We are looking for a crystal with a band gap of 3.67 eV, give or take 0.20 eV, among 9 crystals of space group R3. Each candidate is calculated in turn with r2SCAN, using VASP 6.6.1. For each candidate, the mean nearest-neighbour distance from previous calculations is listed below.

```
candidate	mean nearest-neighbour distance (Å)
Ru4SiC3	2.01
CsKGeH6O6	1.28
MgZrCdGeO6	1.97
In7As6P	2.62
Lu2YScO6	2.15
NaTi2BiO6	1.97
CuPdSn2	2.64
GaIn3O6	2.05
Sc3Ga3WO12	1.93
```

The choice is steered by earlier results for crystals of space group R3, in which mean nearest-neighbour distance and band gap mostly move in opposite directions, a larger mean nearest-neighbour distance going with a smaller band gap. The calculation for Ru4SiC3, the first candidate, gives 0.00 eV. Below target, hence a candidate with a smaller mean nearest-neighbour distance: CsKGeH6O6, with 1.28 Å, giving 4.59 eV. Since that is too high, Sc3Ga3WO12 is run next for its larger mean nearest-neighbour distance (1.93 Å). It gives 3.73 eV. This crystal is the one sought, and the search ends.